This entry seeks the isotropic strain at which BAs (zinc blende) has a pressure of 7 GPa. A deviation of 1 GPa is accepted. The runs use PBEsol in the unnamed plane-wave code. Runs are available only at the following settings: -2.5, -2, -1.5, -1, +0.5, +1, +1.5, +2, +2.5 and +3 %.

The first run, at −2.5 %, gives 12 GPa. The result up to now is too high. The relevant fact is that compressing the lattice raises the pressure. This points toward −2 %. At −2 % the value is 10 GPa. More of the same change is needed. At −1.5 % the value is 7 GPa. This is close enough to the target. No further runs are needed.